At which pressure does the density of Ag6AsPO8 (P23) reach 6.89 g/cm³, within 0.05 g/cm³? Calculations with PBE+D3 in VASP answer this. Calculations are available only at the following settings: 0, 4, 8, 12 and 16 GPa.

A first run at 4 GPa yields 6.66 g/cm³.

The value so far is too low. Since pressure raises the density, the next setting should lie on the side this indicates, so we try 8 GPa. It gives 6.90 g/cm³.

That is close enough to 6.89 g/cm³, and the search stops after two runs.

If we interpolate between the runs, exactly 6.89 g/cm³ corresponds to about 7.83 GPa.